To find the strain along [010] under uniaxial stress that brings the volume per atom of TaW (Cmmm) to 16.83 Å³ (tolerance 0.01 Å³), we ran a series of MACE-MPA-0 calculations in MACE 0.3.16. Only the settings -4.5, -3, -1.5 and 0 % are accessible in the present set of runs.

Starting from 0 %, we obtain 16.99 Å³. At this stage the result was too high. It is known that stretching a crystal usually gives it more volume, so -3 % was chosen next, giving 16.87 Å³. From a straight line through the two most recent points, the target lies at roughly -4.0 %. At -4.5 %, the closest setting available, we obtain 16.83 Å³. This lies within the tolerance, and the search for 16.83 Å³ ended after three runs.